Objective: identify which of 13 crystals of space group Pm has a transverse speed of sound of 1.513 km/s, within 0.100 km/s. The transverse speed of sound is calculated for one candidate at a time with PET-OMat-S+D3(BJ) in UPET 0.3.1.

Table: volume per atom of each candidate, taken from earlier calculations.

```
candidate,volume per atom (Å³)
Zn4Te2SeS,24.58
Si5GeN8,10.76
Si5SnN8,11.29
Ga4SbAsP2,22.94
In8As5P3,27.42
Cd4TeSe2S,29.17
Al4SbAsP2,22.92
Ga2In2Sb2AsP,27.90
Al2GaInSb2As2,27.31
In4SbAsP2,28.60
Bi5As3Te6,30.53
Mg4Te2SeS,28.16
AlInSbAs,28.62
```

The choice is guided by earlier results for crystals of space group Pm: in these, the transverse speed of sound is mostly lower where the volume per atom is larger.

The search begins with In8As5P3, which gives 2.263 km/s. Since the value exceeds the target, the search moves to a larger volume per atom. Bi5As3Te6, at 30.53 Å³, gives 1.528 km/s. This is the crystal that was looked for. No further candidates are examined.